Our aim was to locate the strain along [11-20] under uniaxial stress at which Hg2TeSe (P3m1) has a transverse strain of 0.4 %, allowing a deviation of 0.1 %, and we did this through a series of Stillinger-Weber calculations in LAMMPS 22 Jul 2025. The calculations could only be carried out at -2.4, -1.2, +1.2 and +2.4 %, so the answer has to be read from these settings.

A first run at +1.2 % yielded -0.4 %. Since a crystal that is stretched in one direction usually shrinks across it, and the value found so far was too low, the search shifted to -2.4 %, where the result was 0.8 %.

From a linear estimate based on the last two runs we expected the target at about -1.2 %, so we ran at -1.2 %, the closest setting available, and obtained 0.4 %. That is close enough to the target of 0.4 %, and no further runs were needed.